**Setting the share of Li replaced by K to get the target lattice parameter a for Li2O (antifluorite)**

My goal was a lattice parameter a of 4.563 Å for Li2O (antifluorite), within 0.090 Å, by adjusting the share of Li replaced by K. I did the calculations in the unnamed code at the HSE06 level. Any run I do has to be at one of 0, 12.5, 62.5, 87.5 and 100 %, as no other settings are possible.

I started at 87.5 % and got 6.247 Å. That is too high, and from one run I couldn't tell which way to go, so I tried 62.5 % next. It gave 5.954 Å. The last step went the right way but not far enough, so I went on to 12.5 %. It gave 4.912 Å. Still not far enough, so I pushed on to 0 %, which gave 4.567 Å. This meets the target of 4.563 Å within the tolerance, and I ended the search after four runs.